# Determination of the biaxial strain in the (001) plane that yields a prescribed density in PtRu2W (Amm2)

The aim is a density of 17.15 g/cm³ for PtRu2W (Amm2), with a tolerance of 0.03 g/cm³. The required biaxial strain in the (001) plane is located by a series of PBEsol calculations in SIESTA 5.4.2. The settings considered here are restricted to -3, -2, -1 and 0 %.

An initial run is made at 0 % and results in 16.81 g/cm³.

It is known that stretching a crystal usually lowers its density. With the current value too low, the calculation was therefore repeated at -1 %, which yielded 16.98 g/cm³.

A linear estimate from the last two runs places the target near -2.0 %. The closest setting available is -2 %, and it yields 17.15 g/cm³.

This lies within the tolerance, and the search was concluded after three runs.